Finding a specified Fermi velocity among crystals of the CdI2 type

Which of 12 crystals of the CdI2 type has a Fermi velocity of 6.755 ×10⁵ m/s, within 0.100 ×10⁵ m/s? We answer this by calculating one candidate at a time with LDA in Quantum ESPRESSO 7.5. Before these calculations, all structures were relaxed with PBE+D3(BJ).

We already know the mean atomic mass of all candidates, as listed here.

| candidate | mean atomic mass (u) |
|---|---|
| TaSe2 | 113 |
| CrBr2 | 71 |
| TaS2 | 82 |
| TiS2 | 37 |
| TiSe2 | 69 |
| PdTe2 | 121 |
| PtTe2 | 150 |
| VTe2 | 102 |
| NbSe2 | 84 |
| PtSe2 | 118 |
| TiTe2 | 101 |
| VS2 | 38 |

Among crystals of the CdI2 type, a higher mean atomic mass mostly goes with a higher Fermi velocity, as earlier results show. We use this to choose which candidate to calculate. For NbSe2, the first candidate, the Fermi velocity is 5.177 ×10⁵ m/s. Too low. The next candidate should have a higher mean atomic mass, so we take PdTe2, whose mean atomic mass is 121 u. Result: 6.809 ×10⁵ m/s. This crystal is therefore the one we were looking for, and the search ends after two runs.